# A target electron affinity among films with (110) faces

Calculations with LDA in GPAW are made, candidate by candidate, to find which of 12 films with (110) faces reaches an electron affinity of 4.37 eV within 0.04 eV. All structures had previously been relaxed using PBEsol. The band gap of each candidate is known from earlier calculations and is listed below.

```
candidate          crystal structure                     film  band gap (eV)
Zn2SeS(110)                        –    8 Å, S at the surface          1.860
CdS(110)                 zinc blende                    6.2 Å          1.606
Hf3Sn3Se2S10(110)                  –   8 Å, Se at the surface          0.663
MgCdTe2(110)                   I-42d                    4.6 Å          2.476
AgGaS2(110)                    I-42d                    4.0 Å          2.443
SnSe(110)                  rock salt                   12.6 Å          0.322
MgWO4(110)                  I4_1/amd                    7.1 Å          3.630
TlI(110)                           –  15 Å, Tl at the surface          1.458
Ga2InN3(110)                       –  10 Å, In at the surface          0.195
Pb2SeS(110)                     P2/m                   11.0 Å          0.626
GaN(110)                 zinc blende                   11.1 Å          1.665
ZrSiO4(110)                        –    9 Å, O at the surface          4.217
```

Earlier results for films with (110) faces show that those with a larger band gap mostly have a smaller electron affinity. For films with (110) faces, this is used to guide the choice.

The search starts with Pb2SeS(110), which gives 4.22 eV.

A smaller band gap is sought because the last value is too low. The candidate SnSe(110) (0.322 eV) is taken and gives 4.36 eV.

This result is close enough to 4.37 eV, and the crystal is taken as the one sought. In total, two runs were made.